A crystal with a target effective hole mass among crystals of space group R3m

To find which of 14 crystals of space group R3m reaches an effective hole mass of 0.56 mₑ (within 0.04 mₑ), I ran r2SCAN in the unnamed code on one candidate after another. The structures were relaxed beforehand with PBE, not with the method used for these values.

From earlier calculations I already had the minimum direct gap of each candidate:

| candidate | minimum direct gap (eV) |
|---|---|
| Cd5Te4Se | 0.785 |
| InGaZnO4 | 1.582 |
| AlInAsP | 1.534 |
| GaIn4P5 | 0.744 |
| Al5Sb2P3 | 0.815 |
| CdPbSeS | 1.646 |
| AlInP2 | 1.668 |
| Zn2In2CdO6 | 0.803 |
| Li4CuAgAs2 | 0.312 |
| Zn2Ga2CdO6 | 0.747 |
| Si6GeC7 | 3.503 |
| Si6SnC7 | 2.787 |
| Al3GaInAs5 | 0.766 |
| GeSnTeSe | 0.534 |

Among crystals of space group R3m, a larger minimum direct gap has mostly gone with a larger effective hole mass in earlier results. I relied on that when picking candidates. I began with Cd5Te4Se. Its effective hole mass comes out at 0.21 mₑ. The value is too low, so AlInAsP is tried next for its larger minimum direct gap of 1.534 eV. It gives 0.22 mₑ. That is too low. The next candidate has a larger minimum direct gap. It is AlInP2, at 1.668 eV, and it gives 0.34 mₑ. To bring the value up, Si6SnC7 is chosen for its larger minimum direct gap (2.787 eV). Result: 0.60 mₑ. That matches 0.56 mₑ, so this is the crystal I was after, found in four runs.